I wanted to find the biaxial strain in the (001) plane at which VBe12 (I4/mmm) has a volume per atom of 8.385 Å³, give or take 0.010 Å³, and used PBEsol in GPAW to get there. The only settings I can do runs at are -1, -0.5, 0, +0.5 and +1 %.

I started at -0.5 % and got 8.242 Å³.

So far the value is too low. We know that stretching a crystal usually gives it more volume, so the next setting I tried was +0.5 %. It gave 8.383 Å³.

This is close enough to 8.385 Å³, so no further runs were needed.